Target: a bulk modulus of 210.6 GPa (tolerance 2.0 GPa) for SiC (zinc blende), to be reached by adjusting the strain along [111] under uniaxial stress. Method PBEsol, code Quantum ESPRESSO. Runs are possible at 0, +1.5, +3 and +4.5 % only.

At 0 %, the result is 222.0 GPa. Too high at the extreme setting, so the next run moves inward. At +3 % the result is 200.6 GPa. The last two results, joined by a straight line, reach the target at about +1.6 %. At +1.5 %, the nearest available setting, the result is 211.5 GPa. That meets the target of 210.6 GPa. Search complete.

All runs described above are listed below in the order in which they were made.

| strain (%) | bulk modulus (GPa) |
|---|---|
| 0 | 222.0 |
| 3 | 200.6 |
| 1.5 | 211.5 |